Using PBEsol in the unnamed plane-wave code, we calculate the basal-plane Drude plasma energy of Nb (bcc) at several settings of the biaxial strain in the (001) plane, looking for the one that gives 9.158 eV within 0.050 eV. Runs are available at -3, -1.5, +1.5 and +3 % and at no other settings.

The first run, at −3 %, gives 9.722 eV.

The value from the first run, made at the end of the range, is too high. The remaining settings all lie on one side, so +1.5 % comes next. It yields 9.177 eV.

That is within the tolerance, and no further runs are needed.